The question is which of 11 crystals of space group Cm that contain phosphorus has a band gap of 1.2 eV, within 0.1 eV. We calculate the band gap with PBE in GPAW, one candidate at a time. We did not relax the structures with the same method. They had been relaxed with PBEsol before these calculations.

The candidates and their known mean atomic mass are listed in the table.

| candidate | mean atomic mass (u) |
|---|---|
| In4SbAsP2 | 89.7 |
| Al6Sb3AsP2 | 55.3 |
| Ge2SnPbAs2P2 | 85.4 |
| Ga5InSb3P3 | 76.8 |
| Ga7SbAs2P4 | 63.1 |
| GaIn2As2P | 80.0 |
| Al7SbAs2P4 | 41.7 |
| Al4Ga4PN7 | 32.2 |
| In7SbAs2P4 | 85.7 |
| AlGaSbP | 62.4 |
| Al3Ga3As4P2 | 54.3 |

A useful guide comes from earlier results for crystals of space group Cm that contain phosphorus: where the mean atomic mass is higher, the band gap is mostly smaller.

Our first calculation was for Ga7SbAs2P4. Its band gap is 0.8 eV. That is too low, so the next candidate should have a lower mean atomic mass. We chose Al3Ga3As4P2, whose mean atomic mass is 54.3 u, and it gives 1.2 eV. This crystal is the one we were looking for, so the search stops here.